Among 8 crystals of space group I-4, we look for one with a band gap of 1.69 eV, to within 0.07 eV. Candidates are calculated one after another with r2SCAN+rVV10 in VASP 6.6.1. The geometries come from an earlier relaxation with r2SCAN. The candidates, with their known mean atomic mass:

| candidate | mean atomic mass (u) |
|---|---|
| MgZnSi2As4 | 55.69 |
| ZnSi2GeN4 | 31.28 |
| GaCuHg2Te4 | 130.61 |
| AgPbBO4 | 55.70 |
| Al4SeC2S | 30.37 |
| MoSnS4 | 57.15 |
| AgSiBO4 | 30.11 |
| Cu2HgSnSe4 | 95.28 |

In earlier results for crystals of space group I-4, the mean atomic mass and the band gap mostly move in opposite directions: a higher mean atomic mass, a smaller band gap. This trend guides the search among the candidates.

For ZnSi2GeN4, the first candidate, the calculated band gap is 0.00 eV. Since the value is below the target, we move to a lower mean atomic mass and take AgSiBO4, whose mean atomic mass is 30.11 u. The result is 2.93 eV. The last result is too high, so the next candidate has a higher mean atomic mass: Al4SeC2S, with 30.37 u. It gives 1.83 eV. The search ends without a match. From the results so far and the rule that guided the search, the wanted crystal should have a mean atomic mass between 30.37 u and 31.28 u, but none of the untried candidates falls in that interval. The closest result was that of Al4SeC2S, at 1.83 eV.